We sought the strain along [111] under uniaxial stress at which the volume per atom of Mg2Si (antifluorite) reaches 21.473 Å³, within 0.020 Å³, using optB88-vdW calculations in VASP 6.6.1. Runs can be carried out only at 0, +0.8, +1.6 and +2.4 %, with no intermediate settings.

A first calculation at 0 % gives a value of 21.242 Å³. With the current value too low, the choice of the next setting follows from the fact that stretching a crystal usually gives it more volume. Accordingly, +1.6 % is calculated next and yields 21.468 Å³. The result lies close enough to 21.473 Å³ to fall within the tolerance, and no further runs are needed.